This search looks for the biaxial strain in the (001) plane that gives In8CuAg3 (C222) a mean nearest-neighbour distance of 2.7955 Å, within 0.0030 Å. All runs use r2SCAN in VASP. The available settings are -4.5, -3, -1.5 and 0 %. No others can be run.

The first run is at 0 %. It gives 2.8557 Å. Stretching a crystal usually moves its atoms apart. The value so far is too high. So −1.5 % is tried next. It gives 2.8330 Å. The last two points on a straight line give about −4.0 % for the target. The run goes to −4.5 %, the nearest option, and gives 2.7961 Å. The target was 2.7955 Å. This result is within the tolerance. No further runs are needed.